Crystals with the cubic Laves structure that contain nickel: selection by elastic constant C44

A search was made among 8 crystals with the cubic Laves structure that contain nickel for an elastic constant C44 of 97.3 GPa, within 2.0 GPa, with each candidate calculated in turn using PBEsol in VASP 6.6.1. For each candidate, the mean nearest-neighbour distance obtained in earlier calculations is listed in the table that follows.

```
candidate  mean nearest-neighbour distance (Å)
ScNi2                                    2.547
YNi2                                     2.643
TiNi2                                    2.474
LuNi2                                    2.606
HfNi2                                    2.552
NaNi2                                    2.571
ThNi2                                    2.699
CaNi2                                    2.644
```

The choice of candidates was guided by earlier results for crystals with the cubic Laves structure that contain nickel, in which the elastic constant C44 was mostly lower where the mean nearest-neighbour distance was larger. For ThNi2, the first candidate, the calculated elastic constant C44 was 53.7 GPa. Being too low, the result led to the choice of HfNi2, a crystal with a smaller mean nearest-neighbour distance of 2.552 Å, which yielded 98.2 GPa. This crystal matched the target of 97.3 GPa, and the search ended after two runs.